# Finding the thickness of a film with (100) faces that gives Ni2SiGe (Pmn2_1) a chosen work function

The task is to find the thickness of a film with (100) faces at which Ni2SiGe (Pmn2_1) has a work function of 4.593 eV, within 0.007 eV, using optB88-vdW in SIESTA 5.4.2. Before these calculations, all structures had been relaxed with PBE. The choice is limited to 5.1, 6.8, 8.5 and 10.2 Å, since runs are possible only there.

A first run at 10.2 Å yields 4.650 eV.

At the first setting, which lies at one end of those available, the value is too high. It follows that the next candidate is 6.8 Å. This run gives 4.594 eV. This meets the target of 4.593 eV within the tolerance after two runs.